# Determination of the biaxial strain in the (001) plane required for a given minimum direct gap of SiO2 (C2)

Calculations with HSE06@PBE, carried out in GPAW, are used to find the biaxial strain in the (001) plane at which SiO2 (C2) has a minimum direct gap of 7.31 eV, to within 0.01 eV. The geometries on which these values rest were obtained by relaxation with PBE. At settings other than -2, -1, 0, +1 and +2 %, no runs could be done.

Starting at 0 %, one obtains 7.47 eV. This value is too high. Since a single run does not indicate in which direction to proceed, a second run is made at -2 %. It gives 7.57 eV. A straight line through the last two runs reaches the target at about +3.2 %. The nearest available setting is +2 %, which gives 7.31 eV. The value 7.31 eV, obtained at +2 %, meets the target after three runs.